The question here is which of 10 crystals of three elements has a band gap of 1.408 eV to within 0.100 eV. We calculate the band gap candidate by candidate with PW91, using GPAW 26.7.0. Before the calculations reported here, each structure was relaxed with PBE. The mean atomic mass is already known for every candidate and is listed below.

| candidate | structure | mean atomic mass (u) |
|---|---|---|
| GaCuSe2 | I-42d | 72.8 |
| KInPt | half-Heusler | 116.3 |
| MnIr3N | Pm-3m | 129.1 |
| Si2Pb3C3 | Amm2 | 89.2 |
| BaWO4 | I4_1/a | 64.2 |
| ScGaO3 | R3c | 32.5 |
| ZrTiO4 | P2_1/m | 33.8 |
| Rb2PbO3 | Cmc2_1 | 71.0 |
| TiSiO4 | C2 | 23.3 |
| ZnIr3N | Pm-3m | 131.2 |

Earlier work on crystals of three elements shows that their mean atomic mass and band gap mostly move in opposite directions: a higher mean atomic mass tends to mean a smaller band gap. This informs our choice. For ZnIr3N, the first candidate, we obtain 0.000 eV. This is too low, so we turn to a crystal with a lower mean atomic mass: Si2Pb3C3, whose mean atomic mass is 89.2 u. It gives 0.000 eV. The value lies below the target, so we move to BaWO4, whose lower mean atomic mass of 64.2 u should help. It gives 4.622 eV. A straight line through the last two results puts the target at a mean atomic mass of about 81.6 u. Of the candidates left, GaCuSe2 comes nearest, with 72.8 u, and it gives 0.000 eV. The last two results, joined by a straight line, suggest a mean atomic mass of about 70.2 u. Among the remaining crystals, Rb2PbO3 with 71.0 u is closest. Its result is 1.343 eV. This meets the target of 1.408 eV within the tolerance, so the search ends with this crystal.